The task is to find, among 15 crystals of three elements, one whose volume per atom is 23.60 Å³, within 0.50 Å³. I calculate candidates one by one with PBE+U in VASP.

I start from the known mean atomic mass of the candidates, listed here.

| candidate | structure | mean atomic mass (u) |
|---|---|---|
| GdRhSb2 | P4/nmm | 125.9 |
| EuIrAs | P2_13 | 139.7 |
| Gd3BrO4 | Cmcm | 77.0 |
| EuCd9Ni2 | P6/mmm | 106.8 |
| Fe4GeO8 | P-1 | 32.6 |
| GdNi9Pb2 | P4/mbm | 91.7 |
| CrFe2O4 | Imma | 32.5 |
| Rb2Co6O7 | Pnnm | 42.4 |
| YV2O6 | C2 | 31.9 |
| CdFe6O8 | I4/m | 38.4 |
| Gd2Ni3Si5 | Ibam | 63.1 |
| K5FeO4 | Pmmn | 31.5 |
| BaVF7 | P2_1/m | 35.7 |
| KPd2As2 | P4/mmm | 80.4 |
| ErVO3 | Pnma | 53.2 |

Earlier results for crystals of three elements show that those with a higher mean atomic mass mostly have a larger volume per atom, and I use that to guide the choice. First comes CrFe2O4. Its volume per atom is 11.20 Å³. Since the result lies below the target, I pick GdRhSb2, whose mean atomic mass is higher at 125.9 u. It gives 23.52 Å³. It falls within the tolerance, so this crystal is the one, found after two runs.